**Finding a crystal with a chosen band gap among crystals that contain selenium**

Using GPAW with WC, we calculate the band gap of one candidate at a time until one of the 13 crystals that contain selenium comes within 0.1 eV of 0.5 eV. The structures used here had already been relaxed with another method, r2SCAN.

We do know one thing in advance: the mean atomic mass of each candidate, listed below.

\begin{tabular}{lrr}
\hline
candidate & structure & mean atomic mass (u) \\
\hline
Ta4InTe4Se4 & F-43m & 128.1 \\
ZnHgSeS & P3m1 & 94.3 \\
Zn2CdSeS2 & P3m1 & 64.4 \\
Pb4SeS3 & Pmmm & 125.5 \\
Ta3VSe10 & Amm2 & 98.8 \\
Y2CdSe4 & spinel & 86.6 \\
Mg4Te3Se & P-4m2 & 69.9 \\
MgHgTeSe & R3m & 107.9 \\
Ga4Te2Se3S & Cm & 80.3 \\
Al2Se3 & I4\_1md & 58.2 \\
ZrSnSe4 & Cmmm & 87.6 \\
MgZnSeS & R3m & 50.2 \\
Cd3TeSeS & P3m1 & 96.0 \\
\hline
\end{tabular}

We can use what is known about crystals that contain selenium. In earlier results, those with a higher mean atomic mass mostly had a smaller band gap, and we choose the next candidate accordingly.

Our first calculation is for ZnHgSeS, with a result of 0.2 eV. Since we are below the target, we move to a lower mean atomic mass. The candidate is Y2CdSe4 (86.6 u), and it gives 0.5 eV. This crystal is the one we were looking for, since its result lies within the tolerance of the target.